The aim here is to find the share of V replaced by Ti at which VO2 (C2/m) has a net spin moment per atom of 0.33 μB, to within 0.01 μB. The runs were done with PBE in the unnamed code. Calculations are available only at the following settings: 0, 25, 50 and 75 %.

A first calculation at 75 % yields 0.08 μB. The first run sat at one end of the available settings and its value came out too low. That leaves only the settings on one side, so the next run uses 25 %, which gives 0.25 μB.

From the last two runs, a linear estimate places the target at about 1 %. At 0 %, the closest available setting, the result is 0.33 μB. That meets the target within the tolerance, which ends the search after three runs.